This part of the work searches over strain along [010] under uniaxial stress for GeSnO4 (Cmmm) until its minimum direct gap matches 0.431 eV to within 0.010 eV, using PBE+D3 calculations in CP2K. The available settings are -1.2, 0, +1.2 and +2.4 %, and nothing in between can be run.

Starting from 0 %, we get 0.406 eV. Too low so far. To see which way the value moves, we ran a second point at +2.4 % and got 0.320 eV.

A straight line through the last two runs reaches the target at about −0.7 %. The nearest setting we can use is −1.2 %, which gives 0.454 eV. The search ends without a match. The target of 0.431 eV falls between the results for −1.2 % and 0 %, two neighbouring settings, yet both miss the tolerance. −1.2 % comes closest at 0.454 eV, and interpolating linearly puts the target at roughly −0.6 %.